We determine the biaxial strain in the (0001) plane at which GaBP2 (P3m1) has a volume per atom of 16.142 Å³. The tolerance is 0.020 Å³. Calculations use PET-OMat-S as implemented in UPET 0.3.1. Calculations are available only at -0.5, 0, +0.5 and +1 %.

The first run, at 0 %, gives 16.012 Å³. The result to date is too low. The next step follows from the fact that stretching a crystal usually gives it more volume. Setting +1 % gives 16.289 Å³. A straight line through the last two runs reaches the target near +0.47 %. The nearest available setting is +0.5 %. It gives 16.153 Å³. This is within the tolerance, so no further run is needed.